The target is a mean nearest-neighbour distance of 2.306 Å (within 0.001 Å) for Co2NiRuSi8 (Cm). Calculations with PBEsol in VASP locate the required shear strain between [001] and [010]. Within this study, simulations are restricted to 0, +2.25, +4.5 and +6.75 %.

A first calculation at +4.5 % returns 2.304 Å.

The value falls short of the target. Since a single run gives no direction, we try 0 % next, obtaining 2.309 Å.

The linear estimate from the last two runs is about +2.7 %. At +2.25 %, nearest to it, the result is 2.306 Å.

Since this matches the target of 2.306 Å within the tolerance, no further runs are needed.